The question was which biaxial strain in the (001) plane brings the minimum direct gap of TaAgO3 (cubic perovskite) to 3.46 eV, give or take 0.02 eV. I answered it with HSEsol runs in VASP 6.6.1. The structures were relaxed first, with PBEsol. These calculations used them as they were. Keep in mind that the settings are limited to 0, +1.5, +3 and +4.5 %.

I began with a run at 0 %. It came out at 3.57 eV. The first run used a setting at one end of the range, and its value was too high. So only settings on one side are left. Next I tried +3 %. It gives 3.34 eV. A straight line through the last two runs reaches the target at about +1.4 %. The nearest available setting is +1.5 %. It gave 3.45 eV. This lies within the tolerance of the target. The search took three runs.